**On the dependence of the maximum zone-centre phonon frequency without LO shift of GaInP2 (R3m) on pressure**

Calculations with PBEsol, run in VASP 6.6.1, are used to locate the pressure at which the maximum zone-centre phonon frequency without LO shift of GaInP2 (R3m) comes to 378.5 cm⁻¹, with a tolerance of 1.0 cm⁻¹. Calculations are available at 0, 1.5, 3 and 4.5 GPa and at no other settings.

A first calculation is made at 3 GPa and returns 370.4 cm⁻¹.
Because one result cannot indicate the direction, and this one lies below the target, a second point at 1.5 GPa is calculated. It comes out at 361.4 cm⁻¹.
A straight line through the last two runs reaches the target at about 4.4 GPa. The nearest available setting is 4.5 GPa, which gives 378.8 cm⁻¹.
This lies within the tolerance of the target, and the search ends after three runs.